Matching a target band gap within a set of crystals of space group I4/mcm

Among 12 crystals of space group I4/mcm, one with a band gap of 3.97 eV ± 0.20 eV is sought. Each candidate is calculated in turn, using HSE06@PBE in GPAW. The crystal structures were relaxed beforehand with PBEsol. For each candidate the mean atomic mass is known in advance:

```
candidate  mean atomic mass (u)
KInTe2                    102.3
AlTlF4                     51.2
CaBe2N2                    17.2
NaAlTe2                    76.3
LaAlO3                     42.8
GaTlSe2                   108.0
NaGaTe2                    87.0
TlAgI2                    141.5
CsPbBr3                   116.0
NaInTe2                    98.3
SrTe2                     114.3
YGaO3                      41.3
```

The choice relies on earlier results for crystals of space group I4/mcm: where the mean atomic mass is higher, the band gap is mostly smaller.

First candidate: NaGaTe2. Its band gap is 0.66 eV. Below target. CaBe2N2, whose mean atomic mass is lower at 17.2 u, gives 3.85 eV. This crystal satisfies the search for 3.97 eV. Total: two runs.